The aim is to find, among 8 crystals of three elements, one whose effective electron mass equals 0.32 mₑ within 0.02 mₑ. Candidates are calculated one at a time with LDA, using GPAW 26.7.0.

The following table lists the minimum direct gap of the candidates, taken from earlier calculations.

```
candidate         structure  minimum direct gap (eV)
HfGeO4                I-4m2                    3.499
SrHfO3     cubic perovskite                    3.897
ZrGe2O6                C222                    4.255
Sn3SeS5                P3m1                    1.160
ZnCd3S4                P3m1                    1.108
HfPtSi         half-Heusler                    2.093
TiRhAs         half-Heusler                    1.848
Cs2HfF6               P-3m1                    7.488
```

Earlier results for crystals of three elements show that those with a larger minimum direct gap mostly have a larger effective electron mass. This guides the choice of candidates. For ZnCd3S4, the first candidate, the effective electron mass comes out as 0.13 mₑ. To raise the result, we select TiRhAs, with a larger minimum direct gap of 1.848 eV. Its value is 0.57 mₑ. Linear estimation from the last two results points to a minimum direct gap of about 1.428 eV. We take Sn3SeS5, whose minimum direct gap of 1.160 eV is the closest available, and obtain 0.33 mₑ. The search is thus complete after three runs, with this crystal as the result.